For Al9CuAgIr (P4mm), we want a mean nearest-neighbour distance of 2.7469 Å (within 0.0006 Å) and ask which biaxial strain in the (001) plane gives it. Calculations with PBEsol in GPAW were used to find out. Our choice was restricted to the settings we could actually run, which were 0, +0.75, +1.5 and +2.25 %.

The first run, at 0 %, gives 2.7340 Å. So far the value is too low. We know that stretching a crystal usually moves its atoms apart, so the next step was +0.75 %, which gave 2.7376 Å. A straight line through the last two runs reaches the target at about +2.69 %. The nearest setting we can use is +2.25 %, and it gives 2.7470 Å. This is close enough to 2.7469 Å, and we are done after three runs.